Among 8 films with (11-20) faces that contain germanium, a crystal is sought whose electron affinity is 2.9 eV, within 0.1 eV. Each candidate is calculated in turn with PBE0@PBE, using GPAW 26.7.0. The crystal structures had been relaxed beforehand with a different method, PBE. The band gap of every candidate is known from previous calculations and is tabulated as follows.

```
candidate            crystal structure                     film  band gap (eV)
Ge2PbTe3(11-20)                      –  13 Å, Pb at the surface           1.47
Si5Ge(11-20)                      P3m1          3.9 Å, H-capped           3.51
SiGe(11-20)                   wurtzite          9.9 Å, H-capped           2.59
CdGe2Te3(11-20)                      –  13 Å, Cd at the surface           1.49
Si3Ge(11-20)                      P3m1         11.7 Å, H-capped           2.37
Sr3Ge2PbCl12(11-20)                  –   8 Å, Ge at the surface           5.30
CsGeBr3(11-20)                     R3m                    8.0 Å           4.12
GeTe(11-20)                        R3m                    8.5 Å           1.69
```

Within films with (11-20) faces that contain germanium, earlier data show that crystals with a larger band gap mostly have a smaller electron affinity. This is used to direct the search. For the first candidate, SiGe(11-20), the electron affinity is found to be 2.7 eV. As the value is below the target, Si3Ge(11-20) is tried next, having a smaller band gap (2.37 eV). It yields 2.9 eV. This lies within the tolerance of the target, and the crystal is the one looked for. The search ends after two runs.